**Target minimum direct gap of Pb4TeSeS2 (Pm) and the corresponding biaxial strain in the (100) plane**

The question is at which biaxial strain in the (100) plane the minimum direct gap of Pb4TeSeS2 (Pm) comes to 0.326 eV, within 0.010 eV. It was answered by calculations with LDA (VWN) using FLEUR MaX-R8.1. Prior to these calculations, the structures were relaxed with rev-vdW-DF2. Only the values 0, +0.75, +1.5 and +2.25 % can be sampled in the calculations.

The search was begun at +2.25 %, where 0.559 eV was obtained.

With the first run placed at the end of the range and its value found to be too high, the settings on one side were excluded. The calculation at +0.75 % followed and gave 0.411 eV.

According to a straight line through the two latest results, the target lies at about -0.11 %. At 0 %, the nearest possible setting, 0.330 eV was obtained.

This lies within the tolerance, and the search was ended after three runs.